At which pressure does the lattice parameter a of Al7GaN8 (P3m1) come to 3.1166 Å? The tolerance is 0.0010 Å. Runs are done with PBE in VASP. The available settings are 0, 1.5, 3 and 4.5 GPa. No others can be run.

The first run is at 1.5 GPa. It gives 3.1317 Å. The value so far is too high. It is known that pressure usually shortens the lattice parameters. So the next setting is 3 GPa. It gives 3.1242 Å.

By a straight line through the last two results, the target lies near 4.5 GPa. 4.5 GPa is the closest setting available. It yields 3.1171 Å. The target was 3.1166 Å. This result is within the tolerance. No further runs are needed.

Each run from the steps above is listed here. The order is the order of the runs.

| pressure (GPa) | a (Å) |
|---|---|
| 1.5 | 3.1317 |
| 3 | 3.1242 |
| 4.5 | 3.1171 |